## A crystal with the wanted longitudinal speed of sound among crystals of four elements

Which of these 12 crystals of four elements has a longitudinal speed of sound of 5.3 km/s, within 0.1 km/s? I calculated the longitudinal speed of sound one candidate at a time with MACE-MPA-0 in MACE. The candidates, with their mean atomic mass, which is known already:

| candidate | mean atomic mass (u) |
|---|---|
| Na5InSe2S2 (P2_1) | 45 |
| MnPd2Pt2Ru3 (Pmmm) | 120 |
| AlAgPbTe4 (I-4) | 122 |
| Zr2Si3GeN8 (Pm) | 32 |
| Sr2TiRuO6 (P4/mbm) | 42 |
| HfTi2VO8 (Pm) | 38 |
| ScInCu2O4 (C2/m) | 44 |
| In2BAsP2 (I-4m2) | 63 |
| Mg4TiSnO8 (F-43m) | 28 |
| Ni3RuSiGe3 (Pm) | 65 |
| Fe2Ni5Pd4Pt (Pm) | 85 |
| MgZn2SnO4 (Pm) | 42 |

Earlier results for crystals of four elements show that those with a higher mean atomic mass mostly have a lower longitudinal speed of sound. That guides which candidate to try.

1. I started with Sr2TiRuO6, which gives a longitudinal speed of sound of 6.6 km/s.
2. Too high. Going to a higher mean atomic mass, I picked Ni3RuSiGe3 (65 u), which gives 5.3 km/s.

That matches the target of 5.3 km/s, and the search is done after two runs.